# Tuning the density of ZnCd3Te2Se2 (Pm) by biaxial strain in the (001) plane

This search looks for the biaxial strain in the (001) plane that brings the density of ZnCd3Te2Se2 (Pm) to 5.68 g/cm³. A deviation of up to 0.01 g/cm³ is accepted. All runs use PBE+D4 in CP2K 2026.2. Runs were possible only at the settings -2.25, -1.5, -0.75 and 0 %.

Run one is at 0 %, with a result of 5.60 g/cm³.

The result so far is too low. It is known that stretching a crystal usually lowers its density. The next run therefore uses -1.5 %. It gives 5.68 g/cm³. This is close enough to the target value of 5.68 g/cm³. The search therefore ends.